Using SIESTA with PBE+D3(BJ), we search for the pressure at which the lattice parameter a of BaSn2PbO6 (Pmm2) equals 4.167 Å, allowing 0.007 Å. Runs can be performed at 0, 4, 8 and 16 GPa, but not at any intermediate setting.

We start at 16 GPa, which gives 4.038 Å.

The value we have is too low, and pressure usually shortens the lattice parameters. This places the next run at 4 GPa, which returns 4.130 Å.

By a linear estimate the target lies near -0.8 GPa. The nearest setting we can use is 0 GPa, which gives 4.169 Å.

That result meets the target of 4.167 Å within the tolerance, and we stop after three runs.